At what strain along [010] under uniaxial stress does the volume per atom of TiGe2 (Fddd) reach 15.892 Å³, within 0.040 Å³? To be settled by PBEsol calculations in GPAW. Only -3, -1.5, 0, +1.5 and +3 % can be run, and nothing else is available.

Starting at 0 % gives 15.506 Å³. +1.5 % next, because the value is too low and stretching a crystal usually gives it more volume. Result: 15.698 Å³.

The last two runs, joined by a straight line, meet the target at roughly +3.0 %. Using +3 %, the nearest available, gives 15.889 Å³. Inside the tolerance, so search finished. Total: three runs.